For Mg4ZnO5 (C2/m), we look for the share of Mg replaced by Li that gives a lattice parameter c of 7.382 Å within 0.002 Å. The lattice parameter c is calculated with CHGNet 0.3.0, using the chgnet package. The available settings are 0, 8.33, 12.5 and 25 %. Values between them cannot be run.

Run 1 is at 0 % and gives 7.396 Å. The result of the first run, made at the edge of the range of settings, was above the target. This leaves settings on one side only. Of these, 12.5 % is run next, with the result 7.367 Å. The linear estimate from the last two runs is about 6.0 %. At 8.33 %, the nearest available setting, the result is 7.381 Å. No further runs are needed, because this value is within the tolerance. In total, the search took three runs.

All runs from this section are collected in the following table, in the order they were carried out.

| share replaced (%) | c (Å) |
|---|---|
| 0 | 7.396 |
| 12.5 | 7.367 |
| 8.33 | 7.381 |